# Searching crystals of space group P2/m for a target band gap

We seek, among 13 crystals of space group P2/m, a crystal whose band gap equals 3.541 eV to within 0.200 eV, calculating the band gap of each candidate in turn with GPAW using HSE06@PBE. All crystals were first relaxed at the r2SCAN level, and these structures were then used throughout.

For all candidates the mean atomic mass is available in advance, as the following table shows.

| candidate | mean atomic mass (u) |
|---|---|
| Nb2O5 | 37.97 |
| Pb8Se5S3 | 134.29 |
| HfSi3O8 | 32.56 |
| ZrHf2GeO8 | 54.07 |
| AlCdS2Cl | 47.79 |
| Ge3SnO8 | 38.72 |
| Si3SnO8 | 27.58 |
| Mg3HgF8 | 35.46 |
| SiSn3O8 | 42.68 |
| BaCaMg4P4 | 39.85 |
| CaBrCl | 51.81 |
| Mg3CdF8 | 28.11 |
| HfCd4SiO8 | 56.01 |

The choice of candidates was guided by earlier results for crystals of space group P2/m, in which a higher mean atomic mass is mostly accompanied by a smaller band gap.

Beginning with Mg3HgF8, one obtains a band gap of 4.837 eV. Too high a result leads next to HfCd4SiO8, whose mean atomic mass of 56.01 u is higher, and the calculation gives 2.688 eV. A straight line through the last two points indicates a mean atomic mass of about 47.85 u, and AlCdS2Cl, whose mean atomic mass of 47.79 u is the nearest among the rest, returns 2.218 eV. Contrary to the guiding rule, the result for AlCdS2Cl lies further from the target, so factors other than the mean atomic mass also play a part. Because the last value is too low, Nb2O5 is chosen next for its lower mean atomic mass of 37.97 u, yielding 3.533 eV. The crystal thus satisfies the requirement, and the search concluded after four runs.